Out of 13 crystals that contain phosphorus, we look for a crystal whose density comes to 3.45 g/cm³, allowing 0.20 g/cm³. Its density is computed candidate by candidate with PBE in GPAW.

We already have the mean atomic mass for all candidates, and it is listed below.

```
candidate,structure,mean atomic mass (u)
YPbPSe,P4/mmm,102
CuSi2P3,P3m1,35
In2AsP,P-4m2,84
K2PbPCl,Cmmm,70
Cd3Cu3P4,P-42m,65
In2SbP,P3m1,96
Sc2BeP2Se,P-6m2,40
WP2,C2/m,82
CeFeRuP2,I-4m2,72
Au4GePbP4,Amm2,119
Al3AsP2,Cc,36
AlGa3P4,P-43m,45
SrInP,P-6m2,78
```

For crystals that contain phosphorus, earlier results suggest that the mean atomic mass and the density tend to rise together: a higher mean atomic mass mostly comes with a higher density. This guides the choice of candidates.

Our first calculation is for In2AsP, and it returns a density of 5.00 g/cm³. Because the last value is too high, the next candidate should have a lower mean atomic mass. Cd3Cu3P4, at 65 u, is chosen and yields 5.48 g/cm³. Cd3Cu3P4 brings the value further from the target, contrary to the guide. The mean atomic mass is therefore not all that counts, and the search continues. Since the value lies above the target, we turn to a crystal with a lower mean atomic mass, namely Sc2BeP2Se with 40 u, and obtain 2.96 g/cm³. From the last two points, a straight line reaches the target at a mean atomic mass of about 45 u. We therefore calculate AlGa3P4, whose mean atomic mass of 45 u is closest, and obtain 3.52 g/cm³. Because this result meets the target of 3.45 g/cm³ within the tolerance, this crystal is the one the search was after.